Calculations with r2SCAN in VASP 6.6.1, one candidate at a time, look for a minimum direct gap of 1.7 eV within 0.1 eV among 11 crystals that contain lead. Geometries come from a relaxation with PBEsol.

The candidates with their known mean atomic mass:

```
candidate             mean atomic mass (u)
HfSnPb2O6 (P4mm)                        81
Pb3SeS2 (I4/mmm)                       127
Pb4SeS3 (R-3m)                         125
YInPb2Se5 (Cmc2_1)                     113
InPb2SbO6 (P4/mmm)                      75
Zn3Pb2SeS4 (R3m)                        82
La2ZnPbO6 (P4/mmm)                      65
Cs2SnPbBr3Cl3 (Pmmm)                    94
TaPb2AsO6 (Amm2)                        77
Zn2Pb2TeSe3 (Pm)                       114
CaScPbBiO6 (F-43m)                      60
```

The search is guided by earlier results for crystals that contain lead: where the mean atomic mass is higher, the minimum direct gap is mostly smaller. First candidate: InPb2SbO6, 2.0 eV. The value is above the target, so the next candidate has a higher mean atomic mass. This is Zn3Pb2SeS4 (82 u), which gives 1.5 eV. Since the result falls short, the next pick has a lower mean atomic mass: TaPb2AsO6 at 77 u, yielding 1.7 eV. Match found after three runs: this crystal meets 1.7 eV within tolerance.